Using VASP with PBE, we look for the biaxial strain in the (10-10) plane at which the in-plane stress of MgCdSeS (P3m1) comes to −1.634 GPa, to within 0.200 GPa. Sampling is restricted to -2.4, -1.2, +1.2 and +2.4 %, with nothing in between.

Starting at −1.2 % yields −0.867 GPa. The value so far is too high. Since more stretching needs more tensile stress, the next run moves to −2.4 %, which gives −1.726 GPa. The target of −1.634 GPa is met within the tolerance, and the search is complete after two runs.